The task is to find the thickness of a film with (110) faces at which MgTe (rock salt) has an ionisation energy of 4.989 eV, to within 0.010 eV. The ionisation energy is calculated with PBEsol+D3(BJ) in GPAW. The crystal structures were relaxed beforehand with r2SCAN. We are restricted to runs at 4.2, 8.4, 12.5 and 16.7 Å.

The first run, at 16.7 Å, gives 4.770 eV. Next comes 8.4 Å, which gives 4.877 eV. It is chosen because the first run, made at the extreme setting, gave a value that was too low, so only settings on the opposite side are left to try. The last step went the right way but not far enough, so the next run is at 4.2 Å, further on. It gives 4.993 eV. The search is therefore complete after three runs, with the result within the tolerance.